## Which of the crystals of space group I-4m2 that contain oxygen has the longitudinal speed of sound I want?

Here the task is to find, among 11 crystals of space group I-4m2 that contain oxygen, a crystal whose longitudinal speed of sound is 7.5 km/s, with a tolerance of 0.1 km/s. Each candidate is calculated separately with SevenNet-l3i5+D3(BJ), running SevenNet.

What I have to start with is the mean atomic mass of each candidate, listed below.

\begin{tabular}{lr}
\hline
candidate & mean atomic mass (u) \\
\hline
ScTaO4 & 48.3 \\
NbInSiGeO8 & 36.4 \\
Hf2SiGeO8 & 48.8 \\
Hf2SiSnO8 & 52.6 \\
HfSi2SnO8 & 40.1 \\
SiGeSn2O8 & 38.8 \\
Sc2AsPO8 & 27.0 \\
NbInGe2O8 & 40.1 \\
Ti2SiGeO8 & 27.0 \\
LuNbSi2O8 & 37.7 \\
Zr2SiGeO8 & 34.3 \\
\hline
\end{tabular}

For crystals of space group I-4m2 that contain oxygen, I know from earlier results that the longitudinal speed of sound mostly falls as the mean atomic mass rises. Where I need a lower longitudinal speed of sound, I pick a candidate whose mean atomic mass is higher.

For ScTaO4, the first candidate, I find 6.4 km/s. Since the value lies below the target, I choose a crystal with a lower mean atomic mass. This is NbInSiGeO8 (36.4 u), which gives 7.5 km/s. That is within the tolerance, so this is the crystal I was looking for.